## Crystals that contain scandium: screening for a target Young's modulus

Of 11 crystals that contain scandium, the one whose Young's modulus equals 216.5 GPa to within 8.0 GPa is to be identified. Calculations are done singly, with MACE-MPA-0 using MACE. The candidates and their volume per atom, as obtained in earlier calculations, are as follows.

```
candidate           volume per atom (Å³)
ScBAs2 (Cm)                       17.456
MgSc (CsCl type)                  23.208
LaLuSc2O6 (P-3m1)                 14.187
Lu2ScAlO6 (P4/mmm)                11.247
LaScAs2O8 (I-4m2)                 13.840
ScGaN2 (P4/mmm)                   10.818
ScAlGa4In2O12 (P1)                11.893
La2ScInO6 (P2_1/c)                13.962
ScIn3Cu4O8 (C2/m)                 14.068
ScFePd (Imma)                     16.189
ScTaIr6B (F-43m)                  14.350
```

Earlier results for crystals that contain scandium show that those with a larger volume per atom mostly have a lower Young's modulus. This trend guides the choice of candidates here.

First, ScFePd was calculated, giving 105.0 GPa.

Too low. Following the rule of thumb, ScAlGa4In2O12 was chosen next for its smaller volume per atom of 11.893 Å³, and it gave 126.1 GPa.

The result falls short of the target. The next candidate is therefore ScGaN2, whose volume per atom is smaller at 10.818 Å³. Its result was 279.4 GPa.

The straight line through the two latest results met the target at a volume per atom of about 11.259 Å³, and Lu2ScAlO6, at 11.247 Å³, was the nearest candidate left. It gave 266.5 GPa.

After four runs, no crystal meeting the condition has been found. The results and the search rule together place the volume per atom of the wanted crystal between 11.247 Å³ and 11.893 Å³, a range that no remaining candidate occupies. Nearest to the target of 216.5 GPa was Lu2ScAlO6, with 266.5 GPa.